**Search for a formation energy target among crystals of space group Fm-3m that contain palladium**

Target: formation energy = -0.32 eV/atom ± 0.02 eV/atom. Candidates: 12 crystals of space group Fm-3m that contain palladium. Method: PET-OMat-S in UPET, one candidate per run.

Known mean nearest-neighbour distance of the candidates (earlier calculations):

```
candidate  mean nearest-neighbour distance (Å)
Cu7Pd                                    2.594
Pd7W                                     2.781
InPd6Sn                                  2.855
AlPd7                                    2.773
Ni3Pd                                    2.504
PdPt3                                    2.729
MnFePd6                                  2.760
Fe3Pd                                    2.562
Co3Pd                                    2.520
Cu6PdPt                                  2.626
Pd7Sb                                    2.822
Au7Pd                                    2.918
```

In earlier results for crystals of space group Fm-3m that contain palladium, the formation energy mostly falls as the mean nearest-neighbour distance rises: a larger mean nearest-neighbour distance goes with a lower formation energy. The candidates are chosen accordingly.

1. Calculation begins with Fe3Pd, which gives 0.09 eV/atom.
2. Too high. Next: InPd6Sn, with a larger mean nearest-neighbour distance (2.855 Å). Result: -0.49 eV/atom.
3. From a straight line through the two latest results, the mean nearest-neighbour distance sought is about 2.769 Å, so AlPd7, whose mean nearest-neighbour distance of 2.773 Å is nearest among those remaining, is calculated next. It gives -0.32 eV/atom.

This crystal is the one sought, and the search ends after three runs.